Target: band gap of MgZnCd2Te4 (Pm) at 1.801 eV ± 0.020 eV. Variable: pressure. Method r2SCAN, program VASP. Runs are available only at 0, 1.5, 3, 4.5 and 6 GPa.

First run at 3 GPa gives 1.676 eV. Value too low. Probe at 4.5 GPa to find the direction: 1.750 eV. Estimate by straight line: 5.5 GPa. Next run at 6 GPa: 1.813 eV. The result is close enough to 1.801 eV. Search ends.

For reference, the runs in the order performed:

\begin{tabular}{lr}
\hline
pressure (GPa) & band gap (eV) \\
\hline
3 & 1.676 \\
4.5 & 1.750 \\
6 & 1.813 \\
\hline
\end{tabular}